Which pressure brings the Drude plasma energy of Nb (bcc) to 9.94 eV, within 0.03 eV, was established by successive PBEsol calculations with the unnamed code. Calculations are available only at 0, 3, 6 and 12 GPa, so the search is confined to these settings.

Starting at 0 GPa, the calculation gives 9.38 eV. With the first run placed at one end of the range of settings and its result too low, the remaining candidates all lay on one side, and the following run, at 3 GPa, gave 9.53 eV. The straight line connecting the two latest results crosses the target at about 11.2 GPa, and the nearest available choice, 12 GPa, gives 9.94 eV. This is close enough to the target of 9.94 eV, and the search ended after three runs.

A summary of every run described above, listed in chronological order, is provided in the table below.

| pressure (GPa) | Drude plasma energy (eV) |
|---|---|
| 0 | 9.38 |
| 3 | 9.53 |
| 12 | 9.94 |